Crystals that contain yttrium: selection by maximum zone-centre phonon frequency without LO shift

For 12 crystals that contain yttrium, the question is which one reaches a maximum zone-centre phonon frequency without LO shift of 386.90 cm⁻¹ within 20.00 cm⁻¹. One candidate after another is calculated with PBE, using CP2K.

Each candidate's mean nearest-neighbour distance, from earlier calculations, appears in the table below.

```
candidate,structure,mean nearest-neighbour distance (Å)
YSe,rock salt,2.88
YAlS3,R-3c,2.46
YGaO3,R-3c,2.04
La2YGaO6,R-3,2.13
YRu2Si2,I4/mmm,2.54
YC2,I4/mmm,1.68
YTaO4,I-4m2,2.01
YBi,rock salt,3.18
Y2ScAlN4,P-42m,2.07
YNbGe2O8,I-4,1.87
YPdBi,half-Heusler,2.93
LiYSeO,P3m1,2.19
```

Guided by earlier results for crystals that contain yttrium, in which a larger mean nearest-neighbour distance mostly came with a lower maximum zone-centre phonon frequency without LO shift, the search picks its candidates accordingly.

1. First in line is YPdBi. Its calculated maximum zone-centre phonon frequency without LO shift is 151.97 cm⁻¹.
2. Too low a result leads to YRu2Si2, a candidate with a smaller mean nearest-neighbour distance (2.54 Å). The calculation gives 389.37 cm⁻¹.

That crystal meets the target of 386.90 cm⁻¹, and the search stops here.